Among 11 crystals of three elements, the one with a maximum zone-centre phonon frequency without LO shift of 683.65 cm⁻¹, within 20.00 cm⁻¹, was sought by calculating one candidate after another with PBEsol in GPAW 26.7.0. Earlier calculations give the mean nearest-neighbour distance of every candidate, and these values are collected in the following table.

```
candidate          mean nearest-neighbour distance (Å)
AlBP2 (P3m1)                                     2.082
SrSiAs2 (I-42d)                                  2.544
CaAlGe (P-6m2)                                   2.719
Cs3AgO (P6_3/mmc)                                3.025
InFeCo2 (Heusler)                                2.550
BaBeTe2 (P3m1)                                   2.663
BaBeSe2 (P3m1)                                   2.453
BaTiS3 (R3m)                                     2.502
TaNbMo2 (Pmmm)                                   2.742
V2CrFe (P4/mmm)                                  2.470
ZrTeO4 (Cmmm)                                    2.107
```

Earlier results for crystals of three elements show that those with a larger mean nearest-neighbour distance mostly have a lower maximum zone-centre phonon frequency without LO shift, and this guided the choice of candidates.

1. The first candidate is SrSiAs2, whose maximum zone-centre phonon frequency without LO shift comes out as 401.92 cm⁻¹.
2. As the result falls short of the target, ZrTeO4, with a smaller mean nearest-neighbour distance of 2.107 Å, is calculated next and gives 679.32 cm⁻¹.

This crystal meets the target within the tolerance and ends the search.